The question is which biaxial strain in the (0001) plane brings the in-plane stress of ZrHf4CN4 (R3m) to -10.369 GPa, within 1.000 GPa. Runs with PBE in VASP are used to find it. The search is restricted to -2, -1, +1 and +2 %, since runs are possible at these settings alone.

The initial setting is -1 %. It gives -4.790 GPa. It is known that more stretching needs more tensile stress. With the current value too high, this fixes the side on which the next setting lies. The run at -2 % gave -9.913 GPa. The result meets the target of -10.369 GPa within the tolerance. No further run is needed, and the search ends after two runs.